Finding the biaxial strain in the (0001) plane that gives Hf2TeSe2S (P3m1) the wanted mean nearest-neighbour distance

In this exercise, the biaxial strain in the (0001) plane is varied until the mean nearest-neighbour distance of Hf2TeSe2S (P3m1) lies within 0.002 Å of 2.649 Å. The mean nearest-neighbour distance is calculated with PBE+D3(BJ) in VASP. Keep in mind that calculations are possible at -2.4, -1.2, 0, +1.2 and +2.4 % only.

At 0 %, the first run gives 2.655 Å. So far the result is too high, and it is known that stretching a crystal usually moves its atoms apart. The search therefore continues with −1.2 % and obtains 2.646 Å. No setting meets the tolerance. The target of 2.649 Å lies between the results for −1.2 % and 0 %, two neighbouring settings, but neither is close enough. The closer one is −1.2 %, with 2.646 Å. A straight line between the two results reaches 2.649 Å at about −0.8 %.